To find the pressure at which the band gap of AlBN2 (P-6m2) comes to 3.498 eV, give or take 0.020 eV, I did a series of HSE06@PBE runs in GPAW 26.7.0. The crystal structures were relaxed with rVV10 before these calculations. The only settings available for runs are 0, 2, 4 and 6 GPa.

I started at 0 GPa, which gives 3.850 eV.

The next run uses 4 GPa and gives 3.506 eV. I chose it because the first run, made at the extreme setting, gave a result that was too high, so only settings on one side were left.

The target of 3.498 eV is met within the tolerance, and the search stops.